The task is to find the biaxial strain in its plane at which the work function of NbMoS4 (single layer) reaches 6.387 eV, within 0.005 eV. We answer it with LDA calculations in Quantum ESPRESSO. The crystal structures had been relaxed beforehand with a different method, r2SCAN. Calculations are available only at 0, +1, +2 and +4 %, so the answer has to be chosen from among these settings.

The first run, at 0 %, gives 6.288 eV.

We started at one end of the available settings, and the value there is too low. Only the settings on the opposite side can help, so the next run uses +2 % and yields 6.339 eV.

A straight line through the last two runs reaches the target at about +3.9 %. The nearest available setting is +4 %, which gives 6.388 eV.

With this result inside the tolerance, the search is finished.

The following table gathers the runs from the steps above, kept in the sequence in which they were made.

| strain (%) | work function (eV) |
|---|---|
| 0 | 6.288 |
| 2 | 6.339 |
| 4 | 6.388 |